We search 14 crystals of three elements for an elastic constant C11 of 152.2 GPa, within 10.0 GPa, calculating one candidate at a time with PET-OMat-S+D3(BJ) in UPET.

Earlier calculations provide the volume per atom for each of the candidates, which we collect in the table below.

| candidate | volume per atom (Å³) |
|---|---|
| LuTaO4 (R-3m) | 10.9 |
| K2NiCl4 (P4/mmm) | 27.8 |
| ZrSO (P2_13) | 15.4 |
| LiZnP (half-Heusler) | 15.0 |
| Al6MoO12 (R-3) | 9.1 |
| In4Se3S (R3m) | 28.5 |
| Hg2SeS (P-4m2) | 27.7 |
| Sn3Se5S (P3m1) | 25.1 |
| Ga2InP3 (P3m1) | 21.9 |
| LiGaC (half-Heusler) | 9.9 |
| In2TeSe (P-6m2) | 32.4 |
| Na3SbS3 (R3c) | 21.7 |
| PtSnS4 (P3m1) | 20.3 |
| ZnCd2Te3 (I-4m2) | 32.4 |

To decide which candidate to try, we rely on earlier results for crystals of three elements, in which those with a larger volume per atom mostly have a lower elastic constant C11.

For the first candidate, ZnCd2Te3, the calculation gives 65.7 GPa. The result is too low, so we pick Hg2SeS, which has a smaller volume per atom of 27.7 Å³. Its calculation gives 80.2 GPa. As this falls short, the next choice is Ga2InP3, whose volume per atom of 21.9 Å³ is smaller, and its result is 133.2 GPa. Drawing a straight line through the last two results, we expect the target near a volume per atom of 19.8 Å³. The closest remaining candidate is PtSnS4 (20.3 Å³), which yields 156.8 GPa. This crystal satisfies the target of 152.2 GPa, which ends the search.